Using PBEsol in VASP, we look for the biaxial strain in the (11-20) plane that brings the density of SiC (P3m1) to 3.26 g/cm³, within 0.01 g/cm³. Keep in mind, though, that runs are possible at -2, -1, 0, +1 and +2 % and nowhere in between.

Our opening run at 0 % yields 3.22 g/cm³.

The value so far is too low, and since stretching a crystal usually lowers its density, the next setting to try is -2 %, which gives 3.32 g/cm³.

The linear estimate from the last two runs is about -0.8 %. We take -1 %, as close as we can get, which gives 3.27 g/cm³.

This lands close enough to 3.26 g/cm³, so we are done after three runs.